The volume per atom of SrS (rock salt) is to be brought to 27.02 Å³, within 0.10 Å³, by a suitable choice of pressure. The calculations use PET-OMat-S in UPET. Calculations can be run only at the settings 0, 1.5, 3 and 4.5 GPa, so the answer has to be taken from among these values.

The first run, at 0 GPa, gives 27.85 Å³. It is known that pressure lowers the volume per atom. As the value obtained so far is too high, the search moves to 1.5 GPa, and the result there is 27.07 Å³. The target, 27.02 Å³, is reached within the tolerance, so the search ends.